Using UPET with PET-MAD-S 1.6, a series of runs for GaAl3N4 (Pm) was made to locate the strain along [100] under uniaxial stress that gives a volume per atom of 10.60 Å³ to within 0.01 Å³. Runs are restricted to -3, -2, -1 and 0 %.

Starting at 0 %, the calculation yields 10.66 Å³. It is known that stretching a crystal usually gives it more volume. With the current value too high, -1 % is chosen next and yields 10.60 Å³. Since this is within the tolerance, no further runs are needed, and the search is complete after two runs.